At which biaxial strain in the (0001) plane does the mean nearest-neighbour distance of GaSb (wurtzite) come to 2.682 Å, within 0.002 Å? We answer this with vdW-DF-C09 calculations in SIESTA 5.4.2. Runs are available at -1, -0.5, 0, +0.5 and +1 % and at no other setting.

At 0 %, the first calculation yields 2.669 Å. With the value too low, the study turns to the side that the physics favours, because stretching a crystal usually moves its atoms apart. It runs +0.5 % and obtains 2.677 Å. A straight line through the two latest points meets the target near +0.81 %. At +1 %, the closest available setting, we obtain 2.683 Å. This falls inside the tolerance, and no further run is needed.